Screening of crystals of space group R3m with respect to maximum zone-centre phonon frequency without LO shift

For a set of 12 crystals of space group R3m, a candidate with a maximum zone-centre phonon frequency without LO shift of 878 cm⁻¹, within 30 cm⁻¹, was sought. The calculations were performed with VASP and PBEsol, one candidate at a time.

Values of the bulk modulus are available from earlier calculations for all candidates and are collected in the following table.

| candidate | bulk modulus (GPa) |
|---|---|
| TiSi3C4 | 204.54 |
| ZnAlSbS | 56.62 |
| AlGa2InSb4 | 49.24 |
| Ga4InP5 | 80.17 |
| GeSn3S4 | 46.62 |
| ScGaAsP | 65.73 |
| Al3GaInSb5 | 50.79 |
| AlN | 202.24 |
| NaAgBrCl | 34.36 |
| Ga2In2SbAs3 | 56.79 |
| NbAg3Te3Se | 24.67 |
| AlBPN | 171.66 |

Earlier results for crystals of space group R3m show that those with a higher bulk modulus mostly have a higher maximum zone-centre phonon frequency without LO shift. This trend was used to guide the choice of candidates.

For AlGa2InSb4, the first candidate, the maximum zone-centre phonon frequency without LO shift was calculated as 316 cm⁻¹.

Since the value fell short of the target, TiSi3C4, with a higher bulk modulus of 204.54 GPa, was calculated next, yielding 853 cm⁻¹.

This crystal is therefore the one that was sought, and the search was ended.